For 13 crystals of space group I-42m, the band gap is computed candidate by candidate with PBEsol in VASP until one reaches 1.25 eV within 0.10 eV.

The volume per atom of the candidates, known from previous calculations, is listed below.

| candidate | volume per atom (Å³) |
|---|---|
| NaScHf2O6 | 12.159 |
| SrSc2ZrO6 | 12.296 |
| CdCu2GeSe4 | 22.706 |
| Ba6TiSiO10 | 17.020 |
| LaYTi2O6 | 11.553 |
| TiCdCu2Te4 | 28.095 |
| ZnCu2GeS4 | 18.201 |
| ZnBe3O4 | 7.956 |
| LaYGa2O6 | 11.253 |
| K2GaInSe4 | 26.681 |
| LiLaSn2O6 | 12.640 |
| Zr2HfTiS8 | 19.738 |
| MnTl2GeTe4 | 29.360 |

Previous results for crystals of space group I-42m establish a tendency for the band gap to be smaller where the volume per atom is larger. The search makes use of this.

The first candidate, K2GaInSe4, gives a band gap of 1.91 eV.

This is above the target, so the next candidate has a larger volume per atom: MnTl2GeTe4, with a volume per atom of 29.360 Å³. It gives 0.00 eV.

Assuming a straight line through the last two results, the target lies at a volume per atom of about 27.607 Å³. TiCdCu2Te4 (28.095 Å³) is closest and yields 0.30 eV.

We find no crystal that meets the criterion. The expected volume per atom lies between 26.681 Å³ and 28.095 Å³, as inferred from the computed values and the rule used to select candidates. None of the candidates not yet computed has a volume per atom in that range. The closest computed value, 1.91 eV, belongs to K2GaInSe4.